The task: among 10 films that contain iodine, find one with an electron affinity of 1.685 eV, give or take 0.090 eV. Each candidate is calculated separately with HSE06, using VASP. All crystal structures were first relaxed with PBE, and the calculations were then done on those structures. For each candidate, the band gap is known from earlier calculations and is shown in the table.

```
candidate       crystal structure    film  band gap (eV)
Cu3I2Br(100)                 Imm2   6.3 Å           2.23
Cu2HgI4(101)                I-42m  16.7 Å           1.92
K2IBr(110)                 P4/mmm  14.8 Å           4.30
Na3ICl2(10-10)              P-3m1  11.0 Å           4.11
Mg2AsI(11-20)                 R3m   8.8 Å           2.00
TlI(001)                rock salt  14.2 Å           3.23
CsI3(001)                    Pnma  10.5 Å           2.84
Hg2As3I(001)                 C2/c   4.2 Å           1.97
CuI(10-10)               wurtzite  14.9 Å           2.78
Li2HIO(001)                  Pnma   9.9 Å           4.73
```

This trend holds for films that contain iodine in earlier results: a larger band gap mostly comes with a smaller electron affinity. It helps us decide which candidate to try.

First up is Na3ICl2(10-10), with a result of 2.330 eV. That's above the target. Next is Li2HIO(001), whose band gap is larger at 4.73 eV, and it gives 1.758 eV. The result is close enough, so the search can stop here with this crystal.